The question now is at which share of Si replaced by Ge the band gap of Si5SnN8 (Pm) reaches 2.55 eV, to within 0.07 eV. I answer it with r2SCAN+D3(BJ)-ATM calculations in the unnamed plane-wave code. I should add that the structures themselves were relaxed earlier with r2SCAN, not with the method used for these values. For this question I work with the settings 0, 40, 60, 80 and 100 % only, because those are the ones at which a run can be done.

To start, I take 80 % and get 2.41 eV. So far the result is too low, but one point alone does not show the direction. At 60 % I obtain 2.74 eV. Between 60 % and 80 % there is no further setting to try, and the target 2.55 eV lies between their results. Neither result is within the tolerance. I take 80 % as the closest, giving 2.41 eV, and estimate by a straight line that 72 % would hit the target.